## Screening crystals of three elements for a set value of minimum direct gap

This search runs through 15 crystals of three elements to find a minimum direct gap of 0.831 eV, allowing 0.100 eV. Calculations with PBEsol in Quantum ESPRESSO 7.5 are done for one crystal at a time. The mean nearest-neighbour distance of each candidate is known from earlier calculations and is listed below.

```
candidate         structure  mean nearest-neighbour distance (Å)
Pb4TeSe3               C2/m                               3.0718
LiInSe2              Pna2_1                               2.5404
Ba2HfO4              I4/mmm                               2.2347
NaHF2                  R-3m                               1.4380
Sc2ZnO4                 R3m                               2.0075
NaNbO3     cubic perovskite                               2.1338
MnCO3                  R-3c                               1.4689
Pb2SeS                P-4m2                               2.8556
Al7AsP6                  Cm                               2.3719
Al3GaP4                  Cm                               2.3635
Mg2SnO4              spinel                               2.0055
K2MgH4               I4/mmm                               2.2109
SrSb2O6               P-31m                               2.0686
BaAu2O2            I4_1/amd                               2.1401
Mg2PN3               Cmc2_1                               1.7848
```

For crystals of three elements, earlier results indicate that the minimum direct gap is mostly smaller where the mean nearest-neighbour distance is larger. This serves as a guide.

The search starts with Al7AsP6, which gives 1.653 eV.

A value above the target calls for a larger mean nearest-neighbour distance. The choice is LiInSe2, whose mean nearest-neighbour distance is 2.5404 Å, and its result is 1.646 eV.

To bring the value down, a candidate with a larger mean nearest-neighbour distance is taken: Pb2SeS, at 2.8556 Å. The result is 0.822 eV.

This crystal is the one sought, and the search ends.